The band gap of AlN (wurtzite) should reach 6.5 eV, within 0.1 eV. The biaxial strain in the (0001) plane needed for this is found by GLLB-SC calculations in GPAW. The crystal structures were relaxed beforehand with PBE. Only the settings -2, -1, 0, +1 and +2 % are accessible to the calculations.

We start at 0 % and obtain 6.2 eV.

This is too low, and one run does not show which way to go. A second run at -2 % gives 6.7 eV.

Fitting a straight line to the last two runs puts the target near -1.2 %. At -1 %, the nearest available setting, the result is 6.5 eV.

This satisfies the target within tolerance, and the search ends.